# Finding the share of Sn replaced by Al at which Sn (I4_1/amd) reaches a target lattice parameter a

For Sn (I4_1/amd), the aim is to find the share of Sn replaced by Al at which the lattice parameter a comes to 5.933 Å, within 0.004 Å, using PBE calculations in VASP 6.6.1. Only the settings 0, 3.12, 6.25 and 12.5 % were available for the runs.

At 12.5 %, the first run yields 5.860 Å.

Because the opening run already used the outermost setting and came out too low, the search could move in one direction only. The next run used 3.12 %, with the result 5.913 Å.

The direction was right but the step too small, so the run continues further at 0 %, which yields 5.932 Å.

With this value inside the tolerance, the search is complete after three runs.